This search looks for the pressure that brings the lattice parameter c of InCuO (P4_322) to 9.101 Å, to within 0.020 Å, using r2SCAN calculations in VASP 6.6.1. Calculations can be performed at 0, 1.5, 3 and 4.5 GPa only.

The first run, at 0 GPa, gives 9.457 Å. The current value is too high. Since pressure usually shortens the lattice parameters, the next run uses 1.5 GPa, which gives 9.358 Å. From the last two runs, a linear estimate places the target at about 5.4 GPa. At 4.5 GPa, the nearest setting available, the result is 9.100 Å. The target of 9.101 Å is met within the tolerance after three runs.